Target: a band gap of 0.716 eV ± 0.010 eV for MoTeS (Cm). Parameter varied: strain along [001] under uniaxial stress. Method: G0W0@PBEsol, VASP. No relaxation was performed at this stage. The structures had already been relaxed with PBE+D3(BJ). Calculations can be carried out at the following settings only: 0, +1.5, +3 and +4.5 %.

At +1.5 % the first result is 0.910 eV. The value exceeds the target, and one run does not show which way to go, so +4.5 % is tried next. It gives 0.714 eV. This meets the target of 0.716 eV within the tolerance, and the search stops here. Interpolated between neighbouring runs, exactly 0.716 eV falls at about +4.47 %.